## Searching crystals of space group Immm for a wanted formation energy

The task: find, among 10 crystals of space group Immm, one with a formation energy of −0.28 eV/atom, to within 0.03 eV/atom. Each candidate is calculated separately with PBE in VASP. The table below gives the mean atomic mass of all candidates. These values are known beforehand.

| candidate | mean atomic mass (u) |
|---|---|
| NdTi2Co10 | 63.79 |
| Zr12Mn5Bi | 87.69 |
| TaNbV2O8 | 41.98 |
| Sc2AlAs3 | 56.94 |
| PrTmFe2Si4 | 66.73 |
| TbGa6Co6 | 71.61 |
| Er3MnC4 | 75.60 |
| Au2Pd3 | 142.64 |
| TiTa2C3 | 74.30 |
| CuAg5Sn2 | 105.04 |

Among crystals of space group Immm, earlier results link mean atomic mass and formation energy: those with a higher mean atomic mass mostly have a higher formation energy. This helps us pick.

The first candidate is TbGa6Co6. Its formation energy comes out at −0.32 eV/atom. This is too low. So the next crystal should have a higher mean atomic mass. We take TiTa2C3, with mean atomic mass 74.30 u. It gives −0.78 eV/atom. TiTa2C3 breaks the rule of thumb. Its result moved away from the target. Clearly mean atomic mass is not the only factor. We go on. Since the result is too low, we choose a crystal with a higher mean atomic mass. This is CuAg5Sn2, at 105.04 u. Its result is 0.09 eV/atom. From a straight line through the two most recent points, a mean atomic mass of about 91.97 u is expected to meet the target. Among those left, Zr12Mn5Bi (87.69 u) is nearest, and its result is −0.07 eV/atom. Since the result is too high, we choose a crystal with a lower mean atomic mass. This is Er3MnC4, at 75.60 u. Its result is −0.27 eV/atom. The result is within the tolerance of the target. We have found the crystal.